Goal: find the biaxial strain in the (0001) plane at which the band gap of Li8HfO6 (R-3) reaches 5.30 eV, within 0.01 eV. Calculations with LDA in FLEUR answer this. Structures were relaxed beforehand with PBEsol. Calculations are available at -1.5, 0, +1.5 and +3 % and at no other settings.

A first calculation at 0 % yields 5.35 eV. Too high, with no direction known from one run. Second run at -1.5 %: 5.38 eV.

By a straight line through the last two points, the target lies at about +2.5 %. The run at +3 %, the closest setting available, gives 5.21 eV. The target lies between the results at 0 % and +3 %, so the next run is at +1.5 %, between them. It gives 5.29 eV. Target reached within the tolerance after four runs, so no further runs are needed.